We searched among 13 crystals of space group Pmm2 for one with a Debye temperature of 143.1 K, within 20.0 K, calculating the Debye temperature with PET-OMat-S in UPET for one candidate at a time.

For each candidate, the volume per atom obtained in earlier calculations is given in the table below.

| candidate | volume per atom (Å³) |
|---|---|
| GaCu6Sb | 13.69 |
| Fe2Ni3Pd2Pt | 12.94 |
| NiCu4Ag3 | 13.89 |
| Ga4SbAs2P | 24.46 |
| MnCoB4 | 7.73 |
| CoCu2RhIr2 | 13.08 |
| CoCu4Ag3 | 14.01 |
| Al3Ni3Ru2 | 12.62 |
| Zr2HfTiN4 | 11.43 |
| Mg2Cd2Te3S | 32.37 |
| Al3Ga3Sb4As2 | 27.91 |
| In4BiSbP2 | 32.06 |
| CdHgTeSe | 33.46 |

Among crystals of space group Pmm2, earlier results indicate that a larger volume per atom is mostly accompanied by a lower Debye temperature. This relation was used to select the next candidate. We began with Al3Ni3Ru2, for which the calculation yields 407.0 K. The value exceeds the target, and we therefore selected Ga4SbAs2P, whose volume per atom of 24.46 Å³ is larger. Its calculation gives 310.8 K. This is above the target, so we turned to a crystal with a larger volume per atom, namely Mg2Cd2Te3S (32.37 Å³), which gives 186.2 K. As the value lies above the target, the search continued with CdHgTeSe, which has a larger volume per atom of 33.46 Å³ and gives 150.9 K. The crystal thus meets the target of 143.1 K within the tolerance and is the one the search was aimed at.